### Pressure as a control on the density of LaFeSi (P4/nmm)

The aim here is to find the pressure at which LaFeSi (P4/nmm) attains a density of 6.635 g/cm³, to within 0.060 g/cm³. The density is computed with r2SCAN in the unnamed code. No settings other than 0, 5, 10 and 15 GPa were considered in the runs.

The first run, at 0 GPa, gives 6.139 g/cm³. The current value is too low, and the physics offers a clear guide here: pressure raises the density. Following this, the search turns to 10 GPa, where the value is 6.985 g/cm³. Fitting a straight line to the last two results gives an estimate of about 5.9 GPa. The nearest available choice is 5 GPa, where the calculation returns 6.644 g/cm³. That result is close enough to the target, so no further runs are needed. In total the search took three runs.